Finding the pressure at which InTlCo4 (P-6m2) reaches a target lattice parameter a

The task is to bring the lattice parameter a of InTlCo4 (P-6m2) to 4.2707 Å, within 0.0030 Å, by changing the pressure. Each run is an LDA calculation in VASP 6.6.1. The choice is limited to 0, 2, 4 and 6 GPa. A run at a setting in between is not possible.

We begin with 0 GPa and obtain 4.2765 Å.

The last run gives a value that is too high. The next setting follows from the fact that pressure usually shortens the lattice parameters. It is 4 GPa, and it gives 4.2455 Å.

Since the target falls between the results at 0 GPa and 4 GPa, we go to 2 GPa. There we obtain 4.2606 Å.

The search ends without a match. The settings 0 GPa and 2 GPa are next to each other, and 4.2707 Å lies between their results. Both miss the tolerance. 0 GPa comes closest, at 4.2765 Å. Linear interpolation between the two gives about 0.7 GPa.